Which of 14 crystals that contain tantalum reaches a mean nearest-neighbour distance of 2.171 Å, within 0.030 Å? Each candidate is calculated in turn with LDA in VASP. Each candidate's mean atomic mass, known beforehand, is given below.

| candidate | mean atomic mass (u) |
|---|---|
| Ta2WCN2 (Amm2) | 97.63 |
| Cs2TaNbO6 (P4/mmm) | 63.57 |
| TaSnPb2O6 (P4/mmm) | 81.01 |
| TaCo2W2 (I4/mmm) | 133.30 |
| TaMnAlPt (F-43m) | 114.49 |
| Ca2ScTaO6 (P4/mmm) | 40.21 |
| Zr2HfTaNb4W4 (Pmm2) | 137.41 |
| TaGa3 (I4/mmm) | 97.53 |
| Ta3MoC4 (Pmmm) | 85.86 |
| Ta3Al5W2 (P4/mmm) | 104.54 |
| TaNbC2 (Imma) | 74.47 |
| Ta6SnSb (Pm-3) | 165.77 |
| K2TaSbO6 (P4/mmm) | 47.69 |
| TaB2 (P6/mmm) | 67.52 |

Among crystals that contain tantalum, a higher mean atomic mass has mostly come with a larger mean nearest-neighbour distance in earlier results, which guides the selection.

First, TaB2 is calculated, giving 1.986 Å. This result is too low, so a crystal with a higher mean atomic mass is taken next: Ta3MoC4, with a mean atomic mass of 85.86 u. It gives 2.192 Å. The crystal sought is thus found, its value meeting the target of 2.171 Å within the tolerance.